## Finding the thickness of a film with (100) faces that gives Zn5Te4Se (I-4) a chosen minimum direct gap

We seek the thickness of a film with (100) faces at which Zn5Te4Se (I-4) has a minimum direct gap of 2.14 eV, to within 0.04 eV, and we use HSE06@PBE in GPAW to find it. The crystal structures used here come from an earlier relaxation with PBEsol. The calculations cover only the settings 4.7, 9.5, 14.2 and 18.9 Å.

The search opens with a run at 14.2 Å. It yields 2.06 eV.
This value is too low, and one run does not tell us which way to go, so we add a second run at 18.9 Å. It gives 2.02 eV.
Since the last change leads the wrong way, the next run goes to 4.7 Å on the other side. It yields 2.79 eV.
The target lies between the results at 4.7 Å and at 14.2 Å, so we run next at 9.5 Å, between the two. It gives 2.17 eV.
The result is close enough to the target of 2.14 eV, so no further run is needed.